## Looking for the right band gap among crystals of space group Pm

Using revPBE+D3(BJ) in CP2K, we look for a crystal with a band gap of 2.6 eV, within 0.1 eV, among 9 crystals of space group Pm. The candidates are calculated one by one. From earlier calculations we already know the mean nearest-neighbour distance of every candidate. Here they are:

\begin{tabular}{lr}
\hline
candidate & mean nearest-neighbour distance (Å) \\
\hline
AlInPBr & 2.52 \\
Si3Ge3N8 & 1.76 \\
AlInSbAs & 2.56 \\
Cd4Te2SeS & 2.63 \\
AlInBiAs & 2.59 \\
SiGe5N8 & 1.81 \\
AlGa2InAsP3 & 2.38 \\
Zn3CdO4 & 2.01 \\
Hg4Te2SeS & 2.65 \\
\hline
\end{tabular}

For crystals of space group Pm, a larger mean nearest-neighbour distance mostly goes with a smaller band gap, according to earlier results. This helps us decide which candidate to try.

Our first run is for Zn3CdO4, which gives 0.4 eV. That is too low, so the next candidate should have a smaller mean nearest-neighbour distance: Si3Ge3N8, with 1.76 Å. It gives 3.5 eV. Fitting a straight line through the last two results, the target lies near a mean nearest-neighbour distance of 1.83 Å. So we try SiGe5N8, with a mean nearest-neighbour distance of 1.81 Å, and obtain 2.6 eV. This is within the tolerance, so this crystal is the one we were looking for.